Aim: among 14 crystals that contain magnesium, find one with a bulk modulus of 76 GPa, within 6 GPa. Candidates are calculated one by one with PBEsol in the unnamed code. The table lists the mean nearest-neighbour distance of each candidate, as known from earlier calculations.

| candidate | structure | mean nearest-neighbour distance (Å) |
|---|---|---|
| Mg2Cd4SeS5 | P3m1 | 2.4966 |
| MgAl3B8 | Pmmm | 1.9453 |
| BaSrMg4Sb4 | P2/m | 2.9727 |
| MgTiO3 | C2/m | 1.8940 |
| MgZnCd2Se4 | I-4 | 2.5090 |
| Mg2ZnCdS4 | P3m1 | 2.4093 |
| Mg2Si2AsP3 | C2 | 2.3323 |
| Mg2CdHgTe4 | P3m1 | 2.7988 |
| Mg6SeS5 | P-62m | 2.5829 |
| MgZnSi2O6 | R3 | 1.8169 |
| Mg2Ni3N | R-3m | 2.3049 |
| Mg3ZnSiSnO8 | R3m | 1.8728 |
| MgHf4ZnI2N6 | I4/mmm | 2.2820 |
| MgAgSn | half-Heusler | 2.7917 |

Since a larger mean nearest-neighbour distance has mostly meant a lower bulk modulus for crystals that contain magnesium in earlier results, the next candidate is picked by its mean nearest-neighbour distance.

First candidate: MgAgSn, with a bulk modulus of 64 GPa. The result is too low. Next comes Mg6SeS5, whose mean nearest-neighbour distance is smaller (2.5829 Å). It gives 75 GPa. The result meets the target of 76 GPa, which ends the search with this crystal.